The aim here is to find the biaxial strain in the (0001) plane for which La2ScAlO6 (R-3) has a volume per atom of 11.781 Å³, within 0.030 Å³, using PBEsol calculations in Quantum ESPRESSO. Runs are limited to -1.6, -0.8, 0, +0.8 and +1.6 %, and no intermediate settings are available.

A first calculation is made at 0 % and gives 11.907 Å³. So far the value is too high. It is known that stretching a crystal usually gives it more volume. The search therefore moves to -1.6 %, which gives 11.665 Å³. Drawing a straight line through the two most recent points gives about -0.83 % for the target. The closest setting we can use is -0.8 %, and it yields 11.785 Å³. The result is within the tolerance of the target value, so no further runs are needed.